## Finding the biaxial strain in the (100) plane that gives MgScGaSnN4 (Pm) the wanted minimum direct gap

For MgScGaSnN4 (Pm), I'm looking for the biaxial strain in the (100) plane that gives a minimum direct gap of 1.624 eV ± 0.010 eV, using r2SCAN in the unnamed code. All structures come from an earlier relaxation with PBEsol. The settings we could run are 0, +1.2, +2.4 and +3.6 %. Nothing in between was computed.

Starting point 0 %, result 1.684 eV. The value from the first run is too high, and that run used the end setting of the range. So the only settings worth trying are on the opposite side. With +1.2 % the result is 1.629 eV. Close enough to the target of 1.624 eV. Done after two runs.